This search finds the biaxial strain in the (110) plane that gives ZnSe (zinc blende) a minimum direct gap of 1.38 eV, within 0.02 eV. Each run is an LDA calculation in SIESTA 5.4.2. Calculations are available only at 0, +1, +2 and +3 %.

The search starts at +1 %, which gives 1.25 eV. Below the target, and with one run the way to go is unclear. The run at +2 % gives 1.11 eV. By a linear estimate the target lies at about +0.1 %. The run at 0 %, the nearest setting, gives 1.38 eV. The result lies close enough to 1.38 eV, within the tolerance, and the search is complete.